**Finding the biaxial strain in the (0001) plane that gives Zr2Hf2N3 (R3m) a target volume per atom**

Search for Zr2Hf2N3 (R3m): at what biaxial strain in the (0001) plane is the volume per atom equal to 13.47 Å³, within 0.02 Å³? Each run is a PET-OMat-S calculation in UPET. Runs are available only at -0.8, 0, +0.8 and +1.6 %.

First run: 0 %, giving 13.61 Å³. The value so far is too high. Since stretching a crystal usually gives it more volume, the next setting is -0.8 %. It gives 13.46 Å³. That is close enough to 13.47 Å³. Search done after two runs. Interpolating between the runs gives about -0.747 % for exactly 13.47 Å³.